The question here is at which biaxial strain in the (100) plane the density of AlIn3N4 (Pm) reaches 6.39 g/cm³, within 0.01 g/cm³. I answered it with PBEsol calculations in Quantum ESPRESSO. I could run the calculations only at the following settings: -1.5, -0.75, 0, +0.75 and +1.5 %.

The starting point was 0 %, where the value came out as 6.32 g/cm³. The last result was too low, and because stretching a crystal usually lowers its density, the following run used −1.5 %. It returned 6.45 g/cm³. A linear estimate from the last two results puts the target near −0.81 %. I used the closest available setting, −0.75 %, which gave 6.39 g/cm³. With this value inside the tolerance, I ended the search, having made three runs.

I list the runs here in the order in which they were performed.

| strain (%) | density (g/cm³) |
|---|---|
| 0 | 6.32 |
| −1.5 | 6.45 |
| −0.75 | 6.39 |